## Finding the biaxial strain in the (110) plane for a target maximum zone-centre phonon frequency without LO shift in MgIn (P4/mmm)

The workflow varies the biaxial strain in the (110) plane for MgIn (P4/mmm). It stops when the calculated maximum zone-centre phonon frequency without LO shift is within 0.90 cm⁻¹ of 181.62 cm⁻¹. All runs use PBE in VASP. Calculations are restricted to the settings -2, -1, 0, +1 and +2 %.

The first run is at 0 %. It gives 186.49 cm⁻¹.

The target is lower than this result. A second point is needed to find the direction. At +1 %, the value is 182.13 cm⁻¹. The result is close enough to the target. The search finishes after two runs.